For HfO2 (P4_2/nmc), the biaxial strain in the (001) plane is varied until the maximum zone-centre phonon frequency without LO shift comes within 4.00 cm⁻¹ of 722.38 cm⁻¹, with each setting calculated in VASP at the PBEsol level. No setting other than -3.6, -2.4, -1.2 and 0 % can be used in a run.

The first run is made at 0 % and gives 674.13 cm⁻¹. The first run was made at the extreme setting of the range, and the value obtained there was too low. Only settings on one side remain, so -1.2 % is run next. It gives 699.81 cm⁻¹. A straight line through the last two runs reaches the target at about -2.3 %. The nearest available setting, -2.4 %, is used next and gives 725.04 cm⁻¹. This result is accepted as within the tolerance, and the search is concluded.

The table below lists each run described above, in the order of execution.

<table>
<tr><th>strain (%)</th><th>max. phonon at Γ, no LO shift (cm⁻¹)</th></tr>
<tr><td>0</td><td>674.13</td></tr>
<tr><td>-1.2</td><td>699.81</td></tr>
<tr><td>-2.4</td><td>725.04</td></tr>
</table>